A bulk modulus of 56.01 GPa is wanted, within 6.00 GPa. The candidates are 11 crystals of three elements. Each is calculated in turn, with r2SCAN in VASP.

For each candidate, volume per atom has already been calculated. The results are given in the table.

| candidate | volume per atom (Å³) |
|---|---|
| NbSiP (P4/nmm) | 15.2 |
| Li4I3Br (Pm-3m) | 25.4 |
| GaBP2 (P3m1) | 15.8 |
| Al4PN3 (P-43m) | 12.6 |
| RbMgBi (P4/nmm) | 35.9 |
| MgSnAs2 (I-42d) | 27.6 |
| MgGeAs2 (I-42d) | 24.6 |
| CdPb2Te3 (P-3m1) | 32.5 |
| CsGeBr3 (cubic perovskite) | 33.8 |
| Ga2SiSe (I-42d) | 23.2 |
| In4Sb3As (P-43m) | 33.5 |

Earlier results for crystals of three elements show that those with a larger volume per atom mostly have a lower bulk modulus. This is used to guide the choice. A first calculation is made for Al4PN3. It gives 163.27 GPa. Too high a value is found. Next comes MgSnAs2, whose volume per atom is larger, at 27.6 Å³. The result is 53.87 GPa. This is the crystal that was looked for, and the search ends.